**Searching crystals that contain germanium for a chosen transverse speed of sound**

The goal is a transverse speed of sound of 2.1 km/s, with a tolerance of 0.1 km/s, among 10 crystals that contain germanium. We work through them one by one with CHGNet 0.3.0 calculations in the chgnet package.

We can start from what earlier calculations tell us, namely the mean nearest-neighbour distance of each candidate:

| candidate | structure | mean nearest-neighbour distance (Å) |
|---|---|---|
| V3GeS4O | P-6m2 | 2.2282 |
| ZrGeO4 | Pmn2_1 | 1.9779 |
| GeSiC2 | P-4m2 | 1.9239 |
| GeO2 | rutile | 1.8989 |
| GeO2 | P4_2/mnm | 1.8989 |
| HfGeO4 | I-4m2 | 1.9489 |
| HfGeO4 | R-3m | 2.1316 |
| ZrHfGeO6 | P3m1 | 2.1253 |
| NbGe2 | P6_222 | 2.7049 |
| HfGeO4 | Pmn2_1 | 1.9674 |

Earlier results for crystals that contain germanium show that those with a larger mean nearest-neighbour distance mostly have a lower transverse speed of sound. That gives us a way to choose the next candidate. Let's begin with ZrHfGeO6. Its transverse speed of sound is 3.0 km/s. Too high. We go to a larger mean nearest-neighbour distance and take NbGe2, whose mean nearest-neighbour distance is 2.7049 Å. That gives 2.1 km/s. This result falls within the tolerance, which makes this crystal the one being looked for.